Suppose we want a crystal with a formation energy of -2.0866 eV/atom, give or take 0.1000 eV/atom, among 15 crystals of 5 elements. We calculate the formation energy of the candidates one by one with MACE-MPA-0, using MACE. Before starting, it helps to look at the volume per atom of the candidates, which earlier calculations have already provided.

\begin{tabular}{lrr}
\hline
candidate & structure & volume per atom (Å³) \\
\hline
La2Y2Sc3AlO12 & P-4 & 12.45 \\
Ba3Zn3P2TeO14 & P321 & 15.02 \\
La4Zn8As3PC4 & I4mm & 18.92 \\
Ba2ZrHfAg4O8 & P-1 & 18.73 \\
Sr3ZrHfSnO9 & Amm2 & 14.27 \\
LuY3Si6N8O6 & Cm & 11.88 \\
BaSrHfTiO6 & Pmmm & 13.59 \\
ZrHfSiGeO8 & I-4m2 & 11.62 \\
Sr2TiTaNi2As4 & C222 & 20.95 \\
Cs2Rb2CuIrC4 & P3m1 & 27.37 \\
Ba4TiNbSn2O12 & I4/mmm & 14.30 \\
Sr4TaNbAl2O12 & I4/mmm & 12.49 \\
Sr2ZrSnS2O4 & I4/m & 17.12 \\
ZnCu2GeSe2S2 & C2 & 20.79 \\
Mg2Zn2GeSn3O12 & R3 & 11.40 \\
\hline
\end{tabular}

To choose among the candidates, we relied on a trend seen in earlier results for crystals of 5 elements: a larger volume per atom mostly goes with a higher formation energy.

1. Our first choice is La4Zn8As3PC4, with a calculated formation energy of -0.2449 eV/atom.
2. Since we are above the target, we look for a smaller volume per atom. For LuY3Si6N8O6 it is 11.88 Å³, and the result is -2.1912 eV/atom.
3. Drawing a straight line through the last two results, we expect the target near a volume per atom of 12.26 Å³. The closest remaining candidate is La2Y2Sc3AlO12 (12.45 Å³), which yields -3.5244 eV/atom.
4. With La2Y2Sc3AlO12, the value went the wrong way, contrary to what the rule of thumb suggests. Evidently the volume per atom alone does not decide the outcome. We carry on. We need to bring the value up, so the next crystal should have a larger volume per atom. We pick Ba2ZrHfAg4O8 (18.73 Å³) and get -2.1066 eV/atom.

So this is the crystal that was sought, and the search ends at this point.